## Tuning the in-plane stress of HfTa2Nb2N5 (I4mm) through the biaxial strain in the (001) plane

The aim of this part of the work was to locate the biaxial strain in the (001) plane for which the in-plane stress of HfTa2Nb2N5 (I4mm) equals 4.5 GPa within a tolerance of 0.9 GPa. The calculations were carried out with MACE-MPA-0 in MACE. Since runs are possible only at -1.6, -0.8, +0.8 and +1.6 %, the answer is restricted to these values.

We began at -0.8 %, where the calculation yields -5.0 GPa. It is known that more stretching needs more tensile stress. As the current result was too low, this pointed to +0.8 % as the next setting, and the run there gave 4.4 GPa. The result is thus within the tolerance, and the search concluded after two runs in total.